The task is to find, among 13 crystals that contain selenium, a crystal whose volume per atom is 27.50 Å³ to within 0.30 Å³. Each candidate is calculated separately using UPET with PET-OMAD-S.

The mean atomic mass of each candidate is already known and is listed below.

```
candidate	mean atomic mass (u)
In4Cu4Se7S (Imm2)	81.1
HgSnSe2 (P4/mmm)	119.3
GaAuTeSe (R3m)	118.3
Ge4SnTe2Se3 (R3m)	90.1
Ge6Sn2TeSe7 (Pm)	84.6
Zn4Cd4TeSe3S4 (Pm)	75.2
CdSe2 (Pa-3)	90.1
MgWSe4 (P2/c)	87.3
BePb3SeS3 (R3m)	100.7
Ge4SeS7 (R3m)	49.5
CdCu2SnSe4 (I-42m)	84.3
VMoSe5 (I4mm)	77.4
LiAsSe2 (R3m)	60.0
```

I used a trend from earlier results for crystals that contain selenium. Those with a higher mean atomic mass mostly also have a larger volume per atom.

The first candidate is Ge4SnTe2Se3, with a volume per atom of 24.48 Å³.

The value is too low. So the next pick is BePb3SeS3, whose mean atomic mass is higher, at 100.7 u. It gives 27.45 Å³.

With this result, I have found the crystal I was looking for, after two runs.